Searching among crystals that contain zinc for a given shear modulus

The problem is to find which of 12 crystals that contain zinc has a shear modulus of 27 GPa, within 1 GPa. The shear modulus is calculated with Stillinger-Weber in LAMMPS 22 Jul 2025, for one candidate at a time. For each candidate, the mean nearest-neighbour distance has already been calculated. The table gives these values.

| candidate | structure | mean nearest-neighbour distance (Å) |
|---|---|---|
| Zn4TeSeS2 | P-42m | 2.4252 |
| ZnHg5Te3Se3 | Cm | 2.6383 |
| ZnSe | zinc blende | 2.4547 |
| Zn7CdTeSe3S4 | Pm | 2.4158 |
| Zn2SeS | R3m | 2.3827 |
| Zn6Cd2Te2SeS5 | Cmm2 | 2.4415 |
| ZnHg4Se3S2 | Imm2 | 2.5012 |
| Zn2HgTeSe2 | P3m1 | 2.5068 |
| ZnCd2HgSe2S2 | Pm | 2.4909 |
| ZnCd2S3 | P3m1 | 2.4261 |
| Zn2CdHgTe4 | Cm | 2.6790 |
| Zn2Cd2TeSe2S | Pmm2 | 2.5012 |

The choice is guided by a tendency seen in earlier results for crystals that contain zinc: a larger mean nearest-neighbour distance mostly goes with a lower shear modulus. We begin with Zn2SeS, for which the calculation gives 34 GPa. The result exceeds the target. We therefore turn to ZnSe, whose mean nearest-neighbour distance is larger at 2.4547 Å, and obtain 27 GPa. The value is within the tolerance of the target, and this crystal is the one sought.